Goal: a formation energy of 0.378 eV/atom, within 0.020 eV/atom, among 9 crystals that contain indium. Candidates are run singly with r2SCAN in VASP.

Earlier calculations give the volume per atom for each candidate:

```
candidate     structure  volume per atom (Å³)
InAg4Au2Sn         P3m1                 19.18
Ba2VInO6          Fm-3m                 13.40
In3B2Sb3As2         R3m                 26.26
Al2Ga3InP3N3       P31m                 15.89
AlGaInSb3            Pm                 31.10
AlGa2InSb3P          Pm                 28.21
NaSrInHg         P4/nmm                 29.24
In5As2P3            R3m                 26.81
InAgO              Cmme                 19.15
```

The choice is guided by earlier results for crystals that contain indium: where the volume per atom is larger, the formation energy is mostly higher as well. InAgO is calculated first and gives -0.382 eV/atom. The value is too low. In3B2Sb3As2, whose volume per atom is larger at 26.26 Å³, gives 0.386 eV/atom. The result lies within the tolerance, so the search stops at this crystal.